Among 11 crystals of three elements, a crystal with an effective hole mass of 0.620 mₑ, within 0.070 mₑ, is sought. Candidates are calculated one after the other with r2SCAN in GPAW.

The band gap of each candidate, as known from earlier calculations, is listed in the following table.

```
candidate     structure  band gap (eV)
LaTaO4             P2/c            4.4
ScAlO3              R3c            5.2
Cu2HgBr4          I-42m            0.4
Cd4Te3S              Cm            0.8
AlGa3Sb4           P3m1            0.5
Si7PbC8            P3m1            0.4
HfTiO4             C2/m            3.7
ZrCoP      half-Heusler            1.5
Ga3BP4            P-43m            1.3
Cs4HgP2            R-3m            1.0
BaTiTe3            P3m1            0.4
```

For crystals of three elements, it is known from earlier results that a larger band gap mostly goes with a larger effective hole mass. Candidates are chosen with this in mind.

A first calculation was made for HfTiO4, giving 3.339 mₑ.

Since the result was too high, Cu2HgBr4 was chosen next for its smaller band gap of 0.4 eV. A value of 0.597 mₑ was obtained.

With this result, the crystal sought is identified, and the search is stopped.